We seek a crystal among 9 films that contain oxygen with an electron affinity of 3.6 eV, within 0.1 eV. The electron affinity is computed for one candidate at a time. The calculations use r2SCAN+rVV10 in the unnamed code. The crystal structures were relaxed beforehand with r2SCAN. Earlier calculations give the band gap of each candidate. The table lists these values.

| candidate | crystal structure | film | band gap (eV) |
|---|---|---|---|
| TaVO5(010) | P2_1/m | 9.3 Å | 1.51 |
| AlGaO3(010) | Cc | 5.6 Å | 3.71 |
| NbNiO4(001) | P2/c | 5.0 Å | 0.57 |
| NbVO4(110) | I4_1md | 9.4 Å | 0.43 |
| CdHClO(11-20) | P6_3mc | 3.7 Å | 4.00 |
| CrIn2TeO8(010) | Cmmm | 3.4 Å | 0.25 |
| TaCrO4(110) | I4_1md | 7.0 Å | 1.74 |
| Ba2FeBiO6(110) | Fm-3m | 5.8 Å | 1.20 |
| PbSO3(010) | P2_1/m | 10.6 Å | 3.45 |

The choice rests on earlier results for films that contain oxygen. There, a larger band gap mostly comes with a smaller electron affinity.

The first calculation is for NbVO4(110). It yields 5.2 eV.

The result lies above the target. So we move to a larger band gap. TaCrO4(110), with 1.74 eV, gives 5.1 eV.

This is too high. So a crystal with a larger band gap comes next. That is AlGaO3(010), with a band gap of 3.71 eV. It gives 3.6 eV.

This crystal fits. The search is complete after three runs.